Finding the biaxial strain in the (001) plane that gives CdSiAs2 (I-42d) a wanted band gap

The task: find the biaxial strain in the (001) plane at which CdSiAs2 (I-42d) has a band gap of 0.15 eV, to within 0.02 eV. Each run is a WC calculation in GPAW 26.7.0. Keep in mind that runs can be done at 0, +1.5, +3 and +4.5 % and nowhere in between.

We start at +1.5 % and get 0.42 eV.

The value is too high. With only one run we cannot yet tell which direction lowers it, so a second run follows at +4.5 %: 0.16 eV.

This meets the target within the tolerance, and the search ends.